### Adjusting pressure to set the density of AsI3 (R-3)

Calculations with r2SCAN+D3(BJ) in VASP 6.6.1 were used to find the pressure at which the density of AsI3 (R-3) came to 5.2 g/cm³, to within 0.1 g/cm³. Runs were available for 0, 0.5, 1 and 1.5 GPa, and only for these.

A first run was made at 0 GPa. It gave 4.9 g/cm³. The result up to this point was too low, and pressure raises the density. The search accordingly moved to 0.5 GPa, where the value was 5.2 g/cm³. Since this met the target within the tolerance, the search was complete after two runs.